### Search among crystals of space group R32 for a target product of resistivity and mean free path

From 11 crystals of space group R32, a crystal with a product of resistivity and mean free path of 6.890 ×10⁻¹⁶ Ω m², within 0.500 ×10⁻¹⁶ Ω m², is to be found. Candidates are calculated singly with PBEsol in VASP.

From previous calculations, the volume per atom is available for each candidate. These values are given below.

| candidate | volume per atom (Å³) |
|---|---|
| Al5W | 15.17 |
| InPd5 | 15.27 |
| PtRu5 | 13.56 |
| InCu5 | 12.89 |
| CoOs5 | 13.34 |
| Co5Os | 10.75 |
| TaAl5 | 16.00 |
| Al5Mo | 15.18 |
| InAu5 | 17.56 |
| RhRu5 | 13.33 |
| InAg5 | 17.31 |

The choice is guided by a trend seen in earlier results for crystals of space group R32: the volume per atom and the product of resistivity and mean free path mostly rise together.

The search starts with TaAl5, for which 23.200 ×10⁻¹⁶ Ω m² is obtained.

The result is too high. Co5Os, whose volume per atom is smaller at 10.75 Å³, follows and gives 7.225 ×10⁻¹⁶ Ω m².

The search among the crystals ends here, since this one fulfils the condition.